Searching among films with (010) faces that contain germanium for a crystal with a prescribed work function

Which of 8 films with (010) faces that contain germanium has a work function of 4.59 eV, to within 0.04 eV? To answer this, the work function is calculated candidate by candidate with PBEsol, using the unnamed code.

For each candidate, the mean nearest-neighbour distance is already known from previous calculations, as the table shows.

```json
[
  {"candidate": "PtGe(010)", "crystal structure": "Pnma", "film": "3.7 Å", "mean nearest-neighbour distance (Å)": 2.53},
  {"candidate": "CoPtGe2(010)", "crystal structure": "–", "film": "7 Å, Co at the surface", "mean nearest-neighbour distance (Å)": 2.31},
  {"candidate": "Th3ScSi2Ge2(010)", "crystal structure": "–", "film": "12 Å, Sc at the surface", "mean nearest-neighbour distance (Å)": 2.81},
  {"candidate": "La3Lu2Pt10Si5Ge5(010)", "crystal structure": "–", "film": "11 Å, Lu at the surface", "mean nearest-neighbour distance (Å)": 2.56},
  {"candidate": "Ti4Si2GePb(010)", "crystal structure": "–", "film": "7 Å, Pb at the surface", "mean nearest-neighbour distance (Å)": 2.62},
  {"candidate": "HfTiSiGe(010)", "crystal structure": "Pm", "film": "16.5 Å", "mean nearest-neighbour distance (Å)": 2.54},
  {"candidate": "GdYGe2(010)", "crystal structure": "Amm2", "film": "4.3 Å", "mean nearest-neighbour distance (Å)": 2.73},
  {"candidate": "Ni4SiGe(010)", "crystal structure": "Pmn2_1", "film": "5.0 Å", "mean nearest-neighbour distance (Å)": 2.28}
]
```

Since earlier results for films with (010) faces that contain germanium show a smaller work function mostly accompanying a larger mean nearest-neighbour distance, this relation serves as a guide in the search.

The search starts with Ni4SiGe(010), whose work function is calculated to be 4.75 eV. The result is above the target, so we continue with CoPtGe2(010), a candidate with a larger mean nearest-neighbour distance (2.31 Å), and obtain 4.60 eV. That agrees with the target of 4.59 eV closely enough, so this is the crystal in question, and the search stops.